Crystals of space group Fmm2 with a prescribed minimum direct gap

Which of 11 crystals of space group Fmm2 has a minimum direct gap of 4.9 eV, within 0.2 eV? Candidates are calculated one after another with PBE in CP2K 2026.2. The crystal structures had been relaxed with PBEsol before these calculations.

The table lists the candidates with their known mean atomic masses.

```
candidate     mean atomic mass (u)
AlGaIn2As2P2                  67.3
HfSi3O8                       32.6
Si3GeO8                       23.7
Si3Sn                         50.7
CsRbPt3S4                    103.5
Cs2Pt3Se2S2                  119.2
Zr2HfSnSe2O6                  61.1
Hf3SnO8                       65.2
Zr2HfSnS2O6                   53.3
Si3SnO8                       27.6
TiSi3O8                       21.7
```

In earlier results for crystals of space group Fmm2, crystals whose mean atomic mass is higher mostly had a smaller minimum direct gap. The search follows this rule within the family. Starting with CsRbPt3S4 gives 1.6 eV. The value is below the target. A candidate with a lower mean atomic mass, Si3Sn at 50.7 u, gives 0.3 eV. Against expectation, the result for Si3Sn moves away from the target, so mean atomic mass is not the only influence. With the result too low, Si3GeO8 is chosen for its lower mean atomic mass of 23.7 u. It returns 4.8 eV. This is the crystal the search was looking for, found after three runs.